Target: a density of 8.431 g/cm³ for W2Mo2Se7S (P3m1), within 0.020 g/cm³, set by biaxial strain in the (0001) plane. Runs use GFN1-xTB in tblite 0.8.0. Calculations are available only at -2.4, -1.6, -0.8 and 0 %.

First run: 0 %, with 8.328 g/cm³.

The current value is too low. It is known that stretching a crystal usually lowers its density, so the search moves to −0.8 % and obtains 8.445 g/cm³. This meets the target within the tolerance, and no further runs are needed.